Suppose we need the volume per atom of TiTa2NbO8 (Immm) to be 11.610 Å³, within 0.005 Å³. Calculations with r2SCAN in VASP 6.6.1 tell us which strain along [100] under uniaxial stress achieves this. Calculations are available only at the following settings: 0, +1, +2 and +3 %.

A first calculation at 0 % yields 11.515 Å³.

With the result too low, we can rely on a simple physical fact: stretching a crystal usually gives it more volume. The setting that this suggests next is +1 %, and it gives 11.547 Å³.

A straight line through the last two runs reaches the target at about +3.0 %. The nearest available setting is +3 %, which gives 11.607 Å³.

This is close enough to 11.610 Å³ to end the search, which took three runs in total.